Here the question is which of 13 crystals of space group Cc that contain sulfur gives an effective hole mass of 0.27 mₑ. A deviation of 0.04 mₑ is allowed. The effective hole mass is calculated candidate by candidate, using PBEsol in VASP.

We start from known values. Earlier calculations give the band gap of all candidates, listed here.

```
candidate,band gap (eV)
Cd2PbS3,1.833
AlIn3S4,1.229
Sr2SeSO2,1.117
Si2CSO,2.659
Zn4SnS6,1.180
Ag2GeS3,0.322
GaCuTeS,0.560
AlAgSeS,1.423
CdAgAsS3,1.439
AgHgPS3,1.109
Cd4SiS6,1.427
In2Ag2GeS6,0.757
Cd3TeSeS,0.442
```

Among crystals of space group Cc that contain sulfur, a larger band gap mostly goes with a larger effective hole mass. Earlier results show this. We use it to pick the next candidate.

Start with In2Ag2GeS6. The calculation gives 0.94 mₑ.

Too high. The next candidate needs a smaller band gap. That is Ag2GeS3, at 0.322 eV. Its result is 0.24 mₑ.

That is close enough to 0.27 mₑ. So this crystal is the answer. It took two runs.